Which of the 12 crystals of space group P2_1 that contain oxygen reaches a formation energy of -1.64 eV/atom, within 0.08 eV/atom? We answer this by calculating candidates one at a time with PBE in VASP. Previous calculations supply the volume per atom of each candidate. They are summarised in the following table.

| candidate | volume per atom (Å³) |
|---|---|
| ZrTiO4 | 11.0 |
| LuVO4 | 11.7 |
| WTeO6 | 13.6 |
| SiGeN2O | 13.2 |
| SiPbO4 | 16.5 |
| HfWO4 | 11.1 |
| HfSiN2O | 15.8 |
| TiSiN2O | 14.4 |
| ZrHfO4 | 11.8 |
| ZrSiN2O | 16.1 |
| TiGeAs2O | 22.1 |
| HfNbO4 | 11.3 |

Earlier results for crystals of space group P2_1 that contain oxygen show that those with a larger volume per atom mostly have a higher formation energy. We use this to guide the choice of candidates.

The first candidate is ZrTiO4, and its formation energy comes out as -3.20 eV/atom. Since the value is too low, we picked SiPbO4, which has a larger volume per atom of 16.5 Å³. The result is -1.69 eV/atom. This crystal is the one we were looking for, so the search stops here.